# Selection from crystals of space group P6/mmm that contain boron for a given Young's modulus

Looking among 12 crystals of space group P6/mmm that contain boron for a Young's modulus of 288.3 GPa within 10.0 GPa. Young's modulus is calculated for one candidate at a time, with r2SCAN in the unnamed plane-wave code.

Volume per atom for each candidate, from earlier calculations:

```
candidate,volume per atom (Å³)
TiNbB4,8.862
YB2,12.145
MgB2,9.549
MoB2,8.736
VB2,7.753
ZrB2,10.285
HfB2,9.882
ZrNbB4,9.724
NbB2,9.232
ThRu3B2,13.503
ScNbB4,9.516
LuB2,11.111
```

Earlier results for crystals of space group P6/mmm that contain boron show that those with a larger volume per atom mostly have a lower Young's modulus. This guides the choice.

1. First candidate: ZrB2, Young's modulus 540.9 GPa.
2. The result is too high, so ThRu3B2 follows, its volume per atom larger at 13.503 Å³. Result 286.0 GPa.

That meets the target. The search ends with this crystal after two runs.